Among 8 crystals that contain nitrogen, we look for one whose shear modulus comes to 51.90 GPa, allowing 4.00 GPa either way. We calculate the shear modulus with PET-OMAD-S in UPET 0.3.1, one crystal at a time. The table below lists the formation energy of each candidate, known from earlier calculations.

| candidate | structure | formation energy (eV/atom) |
|---|---|---|
| Zr7HfC2N6 | Pm | -1.75 |
| TiNbN2 | R3m | -1.24 |
| MgZn3Si4N8 | P1 | -1.03 |
| Sc3Ga2InN6 | C2/m | -1.03 |
| YSc2Al3N6 | P3m1 | -1.56 |
| CdGeN2 | P3m1 | 0.20 |
| ScGaInN3 | P3m1 | -0.66 |
| YSc5N6 | C2/m | -2.03 |

Earlier calculations on crystals that contain nitrogen show a trend that guides our choice: crystals of this kind with a higher formation energy mostly have a lower shear modulus. The first candidate is MgZn3Si4N8. Its shear modulus comes out as 111.94 GPa. To bring the value down, a crystal with a higher formation energy is needed. CdGeN2, with a formation energy of 0.20 eV/atom, gives 50.11 GPa. We can stop here: this crystal meets the target of 51.90 GPa.